We have 10 films with (11-20) faces that contain selenium and want one whose electron affinity is 3.856 eV, give or take 0.030 eV. We calculate the electron affinity for one candidate after another with PBEsol in the unnamed plane-wave code. Earlier calculations already give the mean nearest-neighbour distance of each candidate, so we list them here.

```
candidate	crystal structure	film	mean nearest-neighbour distance (Å)
Zn2SeS(11-20)	P3m1	7.8 Å	2.3008
Zn5Se2S3(11-20)	R3m	3.9 Å	2.2633
MgZnSe2(11-20)	R3m	12.2 Å	2.4449
Zn4SeS3(11-20)	P3m1	9.6 Å	2.2927
SnPb2Se3(11-20)	P-3m1	8.5 Å	2.8055
InHgPSe(11-20)	R3m	10.5 Å	2.5188
Zn4Se3S(11-20)	R3m	3.9 Å	2.3184
CdPbSeS(11-20)	R3m	8.3 Å	2.5921
GaCdSbSe(11-20)	R3m	15.1 Å	2.5375
Zn4TeSe2S(11-20)	P3m1	8.0 Å	2.3681
```

We lean on a trend from earlier results. In films with (11-20) faces that contain selenium, the ones with a larger mean nearest-neighbour distance mostly show a larger electron affinity, and that tells us where to look.

We start with Zn4SeS3(11-20), and its electron affinity comes out at 3.594 eV. Since we're below the target, we try Zn4TeSe2S(11-20), with its larger mean nearest-neighbour distance of 2.3681 Å. It gives 3.588 eV. With Zn4TeSe2S(11-20), we move further from the target instead of closer. So mean nearest-neighbour distance doesn't decide everything, and we go on. Since we're below the target, we try InHgPSe(11-20), with its larger mean nearest-neighbour distance of 2.5188 Å. It gives 4.527 eV. A straight line through the last two results aims at a mean nearest-neighbour distance near 2.4111 Å. So we run MgZnSe2(11-20), whose mean nearest-neighbour distance of 2.4449 Å is the closest left, and get 3.852 eV. So this is the crystal we are looking for, and we stop after four runs.